**The share of Si replaced by Ge at which V2CoNiSi2 (P-4m2) reaches a chosen lattice parameter c**

The aim of this search is to find the share of Si replaced by Ge at which the lattice parameter c of V2CoNiSi2 (P-4m2) reaches 5.4801 Å, within 0.0050 Å. The question is answered with SevenNet-l3i5 calculations in SevenNet. The calculations are possible at the settings 0, 25, 50, 75 and 100 % and at no others.

At 50 %, the first run gives a value of 5.5482 Å. The result so far is too high, but with only one point the direction of change is not yet known. A second run at 25 % gives 5.5055 Å. A straight line through the last two results reaches the target at about 10 %. The nearest available setting is 0 %, which gives 5.4808 Å. With this result the target of 5.4801 Å is met within the tolerance, and the search ends.